We sought the strain along [0001] under uniaxial stress at which the mean nearest-neighbour distance of Al2AsP (P3m1) reaches 2.4053 Å, within 0.0010 Å, using PET-OMAD-S calculations in UPET. No setting other than 0, +1, +2 and +3 % is accessible to the calculations.

The first run, at 0 %, gave 2.3978 Å.

So far the result is too low. It is known that stretching a crystal usually moves its atoms apart. The search therefore moves to +1 %. There the value is 2.4050 Å. This lies within the tolerance of the target value. No further runs are needed.